### Finding a crystal with a chosen band gap among crystals that contain selenium

To find which of 9 crystals that contain selenium has a band gap of 1.6 eV within 0.1 eV, candidates are calculated one at a time with HSEsol in the unnamed code. Before these calculations, the structures were relaxed with a different method, PBEsol.

For each candidate, the mean atomic mass is already known:

<table>
<tr><th>candidate</th><th>structure</th><th>mean atomic mass (u)</th></tr>
<tr><td>Cd4Se3S</td><td>R3m</td><td>89.8</td></tr>
<tr><td>RbLaSeO</td><td>Pmm2</td><td>79.8</td></tr>
<tr><td>CaSn3Se2S2</td><td>P4/mmm</td><td>77.3</td></tr>
<tr><td>InGeSbSe4</td><td>I-4m2</td><td>89.3</td></tr>
<tr><td>VGaCu2Se4</td><td>I-4</td><td>70.5</td></tr>
<tr><td>Ba2HfTiSe6</td><td>Fm-3m</td><td>97.5</td></tr>
<tr><td>Cd4Te2SeS</td><td>P2/m</td><td>102.0</td></tr>
<tr><td>Zn5Se2S3</td><td>C2</td><td>58.1</td></tr>
<tr><td>ScGaCu2Se4</td><td>I-4</td><td>69.7</td></tr>
</table>

The choice is guided by a trend seen in earlier results for crystals that contain selenium: those with a higher mean atomic mass mostly show a smaller band gap.

Starting with Zn5Se2S3, the band gap comes out at 2.9 eV.

Too high, so CaSn3Se2S2 is tried next, with a higher mean atomic mass of 77.3 u. Its result is 0.0 eV.

On a straight line through the two latest results, the target corresponds to a mean atomic mass near 66.7 u. Next is ScGaCu2Se4, the closest of those left at 69.7 u. It gives 2.1 eV.

By a linear estimate from the last two results, the target lies near a mean atomic mass of 71.5 u. The closest remaining candidate is VGaCu2Se4 (70.5 u), which gives 1.7 eV.

Since the value is within the tolerance, this crystal is the answer, and no further crystals need to be checked.